This section traces a search for the pressure at which the volume per atom of Zn3P2 (Pn-3m) equals 17.77 Å³, within 0.10 Å³, based on PBE calculations performed in VASP 6.6.1. No settings other than 0, 4, 8 and 12 GPa were considered in the runs.

A first calculation at 0 GPa gives a value of 18.62 Å³.

The current value is too high, and the physics offers a clear guide here: pressure lowers the volume per atom. Following this, the search turns to 8 GPa, where the value is 17.00 Å³.

A straight line through the last two runs reaches the target at about 4.2 GPa. The nearest available setting is 4 GPa, which gives 17.71 Å³.

With the result now inside the tolerance, the search ends. It required three runs in all.